Among 15 crystals of four elements, which one has a formation energy of −0.79 eV/atom, within 0.10 eV/atom? We calculate the formation energy one candidate at a time with r2SCAN in GPAW.

We already know the mean atomic mass of all the candidates:

| candidate | structure | mean atomic mass (u) |
|---|---|---|
| YSc2In2N5 | C2/m | 47.8 |
| ZrSi2GeO8 | I-42m | 29.0 |
| Al3SbAsP | Cm | 51.4 |
| GeSnSb2Te5 | Cm | 119.2 |
| Sc3AlInN5 | Cm | 34.7 |
| Hf2NbSiC4 | P3m1 | 65.8 |
| Ba3HfTi2O9 | Pmm2 | 55.3 |
| SrGeTeS6 | P-31m | 53.4 |
| RbCuAgBr4 | P4/nmm | 82.4 |
| NbAlPb2O6 | P4/mmm | 63.0 |
| TiTaNb2Ir8 | R3m | 162.7 |
| ZrRu3Si2Ge2 | Pm | 74.5 |
| HfTa2NbO8 | Imm2 | 63.4 |
| Mg2CdWO6 | Imm2 | 44.1 |
| CaHfPd4P4 | C2/m | 76.8 |

Among earlier results for crystals of four elements, those with a higher mean atomic mass mostly have a higher formation energy, so that is what guides the choice here. First up is HfTa2NbO8, which gives −3.01 eV/atom. The value is too low. The next choice is therefore GeSnSb2Te5, which has a higher mean atomic mass of 119.2 u, and its result is −0.09 eV/atom. The value lies above the target. A crystal with a lower mean atomic mass should help, so RbCuAgBr4 (82.4 u) is next, giving −0.84 eV/atom. So this is the crystal we were looking for.